At which biaxial strain in the (001) plane does the minimum optical phonon frequency of FeP2 (Pnnm) attain 208.41 cm⁻¹, within a tolerance of 0.60 cm⁻¹? This question is addressed by PBEsol calculations in VASP 6.6.1. Runs could be performed exclusively at 0, +1.5, +3 and +4.5 %, and no intermediate settings were considered.

The search starts at +3 % and returns 200.24 cm⁻¹. The first value is below the target, and a single point cannot show the trend. A run at +4.5 % therefore follows, giving 195.43 cm⁻¹. A straight line through the last two runs reaches the target at approximately +0.5 %. The nearest available setting, 0 %, gives 208.34 cm⁻¹. This falls within the tolerance, and the search is accordingly concluded.